Finding the pressure that gives HfPtTe2Se2 (P2/m) a chosen lattice parameter c

At which pressure does the lattice parameter c of HfPtTe2Se2 (P2/m) reach 6.1789 Å, within 0.0300 Å? Calculations with MACE-MPA-0 in MACE answer this. Calculations are available only at 0, 1.5, 3 and 6 GPa.

The search starts at 1.5 GPa, which gives 6.3535 Å. The value so far is too high. Since pressure usually shortens the lattice parameters, the next setting is 3 GPa, which gives 6.1754 Å. This meets the target of 6.1789 Å within the tolerance after two runs.